**Which biaxial strain in the (001) plane gives AlGaIn2P4 (P-4m2) the strain normal to the plane we want**

Here's the question. At what biaxial strain in the (001) plane does the strain normal to the plane of AlGaIn2P4 (P-4m2) reach -1.0 %, within 0.1 %? We answer it with PET-OMat-S calculations in UPET. Runs are possible at -1, -0.5, +0.5 and +1 %. That's the full list.

Let's begin at +0.5 %. We get -0.5 %.

So far the value is too high. We know that a crystal that is stretched in a plane usually gets thinner across it. So the next setting is +1 %. It gives -1.0 %. That is close enough to -1.0 %. The search is done after two runs.